To find which of 9 point defects in crystals that contain nitrogen has a maximum gap near the Fermi level of 3.46 eV within 0.10 eV, I calculated the candidates one by one using VASP at the PBE level. Earlier calculations provide the following values of the change in volume per atom for the candidates.

```
candidate  crystal structure                      defect  change in volume (%)
Al5GaN6                   R3  Si-doped, cell of 48 atoms                   0.4
B4P3N                  P-43m   O-doped, cell of 32 atoms                  -2.1
Ti3N2O3                   Cm                    16.7% Nb                   2.1
Al3GaInN5                R3m  Zn-doped, cell of 40 atoms                  -1.7
InAlN2                  P3m1  Sc-doped, cell of 36 atoms                  -0.6
Al2GaInN4                I-4  Sn-doped, cell of 32 atoms                   3.4
Ga5InN6                   Pm                     8.33% C                   0.9
BN               zinc blende                    12.5% Zn                  11.2
GaN              zinc blende   S-doped, cell of 32 atoms                   4.8
```

The choice was guided by earlier results for point defects in crystals that contain nitrogen, in which a larger change in volume per atom mostly came with a larger maximum gap near the Fermi level.

I began with Zn-doped Al3GaInN5, which gave 1.46 eV.

To bring the value up, I chose Sn-doped Al2GaInN4, whose change in volume per atom is larger at 3.4 %. Its result was 1.50 eV.

This is too low, so I turned to a crystal with a larger change in volume per atom: BN with 12.5% Zn, whose change in volume per atom is 11.2 %. It gave 3.51 eV.

That places the crystal within the tolerance, and the search among the candidates ended there.